# Picking from crystals that contain boron by maximum instantaneous d-shell moment

Goal: which of 10 crystals that contain boron has a maximum instantaneous d-shell moment of 2.18 μB, within 0.03 μB? Maximum instantaneous d-shell moment calculated one candidate at a time, with PBEsol+DMFT in w2dynamics. Crystal structures: relaxed with r2SCAN first. The values here were calculated on those. DMFT describes the paramagnet at 600 K.

Earlier calculations give the maximum lasting d-shell moment of each candidate. They are listed below.

| candidate | structure | max. lasting moment of a d shell (μB) |
|---|---|---|
| CuBC4N4 | P-43m | 0.00 |
| Co2B | I4/mcm | 0.46 |
| TaV3B4 | Cm | 0.07 |
| VB2 | P6/mmm | 0.13 |
| VWB4 | Pmmm | 0.27 |
| CrB | I4_1/amd | 0.17 |
| Cr4BC | I422 | 0.22 |
| MoB2 | P6/mmm | 0.15 |
| Ni2B | I4/mcm | 0.07 |
| MnWB4 | P2_1/m | 0.86 |

For crystals that contain boron, a larger maximum lasting d-shell moment mostly goes with a larger maximum instantaneous d-shell moment. That is from earlier results. We use it to pick the next candidate.

Run 1 is TaV3B4. Its maximum instantaneous d-shell moment comes out at 1.78 μB.

This is below the target, so a crystal with a larger maximum lasting d-shell moment is next: Cr4BC, with 0.22 μB. It gives 1.90 μB.

Under target, so larger maximum lasting d-shell moment next. Candidate VWB4, maximum lasting d-shell moment 0.27 μB. Result: 1.81 μB.

Result for VWB4 went the wrong way. Maximum lasting d-shell moment alone does not decide it. Continuing. Under target, so larger maximum lasting d-shell moment next. Candidate Co2B, maximum lasting d-shell moment 0.46 μB. Result: 1.49 μB.

Wrong direction with Co2B, despite its maximum lasting d-shell moment. Keep searching. Under target, so larger maximum lasting d-shell moment next. Candidate MnWB4, maximum lasting d-shell moment 0.86 μB. Result: 2.17 μB.

This is the crystal we were looking for. The search ends.